At what biaxial strain in the (100) plane does Ta2O5 (Pmmn) have a density of 7.52 g/cm³, to within 0.01 g/cm³? I find out with calculations in VASP 6.6.1, using PBE. The available settings are limited to -2.25, -1.5, -0.75 and 0 %. No other settings can be run.

At -2.25 % the result is 7.62 g/cm³. I next try -1.5 %, because the current value is too high and stretching a crystal usually lowers its density. The run gives 7.54 g/cm³. The direction was right but the step too short. At 0 %, further on, the result is 7.40 g/cm³. The target lies between the results at -1.5 % and 0 %, so I run next at -0.75 %, between the two. It gives 7.47 g/cm³. The target of 7.52 g/cm³ lies between the results for -1.5 % and -0.75 %, which are neighbouring settings, but neither result is within the tolerance. The closest is -1.5 %, with 7.54 g/cm³. A straight line between the two results reaches the target at about -1.29 %.